### Screening of crystals of two elements for a given Young's modulus

Candidates are taken from 11 crystals of two elements and calculated one by one with LAMMPS at the MEAM level, until one has a Young's modulus within 7 GPa of 160 GPa. Earlier calculations give the following mean nearest-neighbour distance for each candidate.

| candidate | structure | mean nearest-neighbour distance (Å) |
|---|---|---|
| Cu5Pt | P2/m | 2.561 |
| LiMg2 | P-62m | 3.116 |
| YMg | P-6m2 | 3.269 |
| Co3Ni2 | C2/m | 2.493 |
| AlNi | P4/mmm | 2.492 |
| Cu6Pt | C2/m | 2.550 |
| Ni5Pt | C2/m | 2.504 |
| Ni7Pd | P2/m | 2.501 |
| Ni3Cu4 | C2/m | 2.513 |
| Fe7Co | P2/m | 2.464 |
| CoCu3 | Cmmm | 2.534 |

The choice of the next candidate follows a trend seen in earlier results for crystals of two elements: a larger mean nearest-neighbour distance mostly comes with a lower Young's modulus. YMg is calculated first. Result: 53 GPa. This is too low, so a crystal with a smaller mean nearest-neighbour distance is next: Cu5Pt, with 2.561 Å. It gives 132 GPa. The value is too low. AlNi, whose mean nearest-neighbour distance is smaller at 2.492 Å, is calculated next and gives 188 GPa. A straight line through the last two results puts the target at a mean nearest-neighbour distance of about 2.526 Å. Of the candidates left, CoCu3 comes nearest, at 2.534 Å, and it gives 160 GPa. Search complete: this crystal meets 160 GPa.